**Finding a wanted ionisation energy among films with (100) faces**

Among 15 films with (100) faces, I wanted to find one with an ionisation energy of 7.211 eV, allowing 0.100 eV. Rather than calculating all of them, I computed the ionisation energy with PBE in VASP 6.6.1 for one candidate after another.

Earlier calculations provide the mean nearest-neighbour distance of every candidate, and I collect them here.

```
candidate         crystal structure    film  mean nearest-neighbour distance (Å)
AlIn4P5(100)                   Imm2   6.2 Å                                2.483
ScGaO3(100)                    Pnma  10.8 Å                                1.962
TiSiO4(100)                    Cmmm   9.4 Å                                1.791
CsLiTeO4(100)                   I-4   9.1 Å                                2.020
Zn3Cd2TeSe4(100)               Imm2   4.2 Å                                2.479
Mg5ZnO6(100)                   C2/m  12.8 Å                                2.119
AlGa4P5(100)                    I-4  13.1 Å                                2.383
Sr2MgWO6(100)                  I4/m   8.4 Å                                2.000
Mg2Zn3O5(100)                  C2/m   3.4 Å                                1.998
Al2GaAs3(100)                 I-4m2   8.0 Å                                2.462
Tl2Ag2AsCl(100)              Pmn2_1   6.9 Å                                2.670
ZrTiO4(100)                   I-4m2   3.9 Å                                1.912
AlIn2N3(100)                 Cmc2_1  15.4 Å                                1.987
GaInAsP(100)                 Pmn2_1   8.3 Å                                2.442
Al2GaP3(100)                  I-4m2   3.9 Å                                2.301
```

For films with (100) faces, previous results indicate that the ionisation energy is mostly lower when the mean nearest-neighbour distance is larger. This tells me which candidate to take next.

The first candidate is GaInAsP(100), with an ionisation energy of 5.146 eV. As the value is too low, I went on to TiSiO4(100), whose mean nearest-neighbour distance of 1.791 Å is smaller. The calculation gives 7.438 eV. From the last two results, a linear estimate gives a mean nearest-neighbour distance of about 1.855 Å for the target. The candidate left with the closest mean nearest-neighbour distance is ZrTiO4(100) (1.912 Å), and it gives 7.184 eV. I stop here, since this crystal meets the target of 7.211 eV.